Among 12 crystals of three elements, a density of 4.7 g/cm³ (tolerance 0.2 g/cm³) is sought. Each candidate is calculated in turn with r2SCAN+rVV10 using the unnamed code.

For all candidates, the mean atomic mass is known beforehand:

```
candidate,structure,mean atomic mass (u)
Mg2CdS3,Cc,43
Ca2SnO4,Pbam,38
TiTaO4,I4_1md,49
Zr2SeS3,P3m1,60
GeSb4Te7,P-3m1,121
PbHCl2,P2_1/c,70
Tl2ICl,Amm2,143
Mg4Bi2O,I4/mmm,76
Cd4Se3S,Pmmm,90
TaCo2Ru,P4/mmm,100
Fe4Co3Pt,Im-3m,74
LiAuSb,P4/nmm,109
```

Trend from earlier results, limited to crystals of three elements: higher mean atomic mass, mostly higher density. Candidates are picked accordingly.

First calculated: LiAuSb, at 8.2 g/cm³. To bring the value down, PbHCl2 is taken next, with a lower mean atomic mass of 70 u. It gives 4.5 g/cm³. This is the crystal that was looked for, after two runs.